**The uniaxial stress of Na3HF2 (C2/m) and the strain along [100] under uniaxial stress that delivers it**

At what strain along [100] under uniaxial stress does the uniaxial stress of Na3HF2 (C2/m) reach 0.5 GPa, to within 0.1 GPa? Calculations with PET-OMAD-S in UPET answer the question. The calculations can only be run at a fixed set of settings, however: -1.6, -0.8, +0.8 and +1.6 %.

A first calculation at +1.6 % comes out at 1.0 GPa. Because more stretching needs more tensile stress, a value that is too high points towards +0.8 %. Running that setting yields 0.5 GPa. That lies within the tolerance, and no further runs are needed.